**Search over biaxial strain in its plane for a target electron affinity of GaTe (single layer)**

Target: an electron affinity of 3.75 eV for GaTe (single layer), within 0.01 eV. Parameter: biaxial strain in its plane. Method: r2SCAN in GPAW 26.7.0. Only the settings -2, -1, 0, +1 and +2 % can be run.

At 0 %, the calculated value is 3.70 eV. This is below the target. Since one run does not show which direction to take, a second run is made at +2 %. It gives 3.79 eV. The linear estimate is +1.1 %. The next run is therefore at +1 %, and it gives 3.75 eV. This meets the target of 3.75 eV within the tolerance, and the search stops here.